For GaSe (P6_3/mmc), the strain along [1-100] under uniaxial stress is adjusted until the mean nearest-neighbour distance comes to 2.4501 Å, within 0.0005 Å. The mean nearest-neighbour distance is calculated with HSE06+D3 in VASP. Runs are available only at -1.5, -0.75, 0, +0.75 and +1.5 %.

The first run, at 0 %, gives 2.4535 Å. So far the result is too high. Because stretching a crystal usually moves its atoms apart, the search moved to -1.5 %. That run gave 2.4444 Å. A straight line through the last two results meets the target near -0.56 %. The run at -0.75 % gives 2.4498 Å. The search finished after three runs. The last result is within the tolerance.